The question is simple to state: what share of Cd replaced by Zn gives CdS (wurtzite) a lattice parameter c of 6.41 Å, to within 0.03 Å? Calculations with SevenNet-0 in SevenNet provide the answer. The settings at which I am able to carry out runs are 0, 16.7, 66.7, 83.3 and 100 %.

The first run, at 0 %, gives 6.86 Å. At the extreme setting I started from, the result was too high. With just one direction left open, 16.7 % is next, and it gives 6.77 Å.

If I draw a straight line through the last two results, it meets the target near 83 %. I run the closest available setting, 83.3 %, and obtain 6.40 Å. The result is close enough to the target, so I end the search after three runs.